Out of 10 crystals of space group Cm, we want the one with a maximum zone-centre phonon frequency without LO shift of 176.33 cm⁻¹, within 10.00 cm⁻¹. Calculations use PET-OMat-S in UPET and treat one candidate at a time. Previous calculations have already given the mean nearest-neighbour distance of all candidates, summarised below.

| candidate | mean nearest-neighbour distance (Å) |
|---|---|
| Fe2NiPdPt2 | 2.61 |
| Mn2BiSbO6 | 2.01 |
| VMnAg5 | 2.86 |
| Al6PN5 | 1.94 |
| Hf2CoNi3Si4 | 2.38 |
| Co2Ni3Cu2 | 2.46 |
| FeCo2NiB2 | 2.12 |
| Si2Ge3Sn | 2.45 |
| AlIn4AuAs5P | 2.56 |
| Mn2TeS | 2.52 |

For crystals of space group Cm, earlier results suggest a simple rule: a larger mean nearest-neighbour distance usually means a lower maximum zone-centre phonon frequency without LO shift. We let this rule steer the search. Our first candidate, Si2Ge3Sn, gives 442.85 cm⁻¹. The value exceeds the target. Next is VMnAg5, with a larger mean nearest-neighbour distance, namely 2.86 Å. The calculation gives 182.55 cm⁻¹. This is the crystal that meets the target of 176.33 cm⁻¹, so the search is complete.